What strain along [11-20] under uniaxial stress gives SiGe (wurtzite) the volume per atom we are after

We set out to find which strain along [11-20] under uniaxial stress gives SiGe (wurtzite) a volume per atom of 21.58 Å³, within 0.02 Å³, by calculating with PBEsol in GPAW. Only certain settings are open to the calculations here, namely -1.2, 0, +1.2 and +2.4 %.

A first calculation at 0 % comes out at 21.42 Å³. So far the value is too low. Since stretching a crystal usually gives it more volume, the next setting to try is +2.4 %, which gives 21.73 Å³. On a straight line through the last two points, the target falls at about +1.2 %. The closest setting we can use is +1.2 %, and it yields 21.58 Å³. That lies within the tolerance, and no further runs are needed.